# On finding a specified volume per atom among crystals of three elements

Calculations with CHGNet 0.3.0+D3(BJ) in the chgnet package are used to find, among 10 crystals of three elements, one with a volume per atom of 18.0 Å³ within 0.5 Å³. Each calculation treats a single candidate.

Known values of the mean atomic mass for the candidates are as follows.

| candidate | mean atomic mass (u) |
|---|---|
| Sr2NCl (R-3m) | 56.2 |
| ZrTiO4 (I4_1/a) | 33.8 |
| In4Se3S (R3m) | 91.0 |
| WMoSe4 (Pmmn) | 99.3 |
| Ga3AlN4 (Pm-3m) | 36.5 |
| ScAuSn (half-Heusler) | 120.2 |
| Ce2HfO6 (P-3m1) | 61.6 |
| ZrHfO4 (Pmmn) | 55.6 |
| W3MoS8 (Pmm2) | 75.3 |
| ScAlN2 (R-3m) | 25.0 |

Among crystals of three elements, a higher mean atomic mass has mostly gone with a larger volume per atom in earlier results, and the choice is made accordingly.

The first candidate is ZrHfO4, whose volume per atom comes out as 11.2 Å³. Since the value is too low, the search moves to a higher mean atomic mass and takes In4Se3S (91.0 u), which yields 28.3 Å³. Joining the two most recent results by a straight line indicates a mean atomic mass of about 69.7 u. Among those left, W3MoS8 (75.3 u) lies nearest and gives 17.7 Å³. The crystal sought has thereby been found, after three runs in total.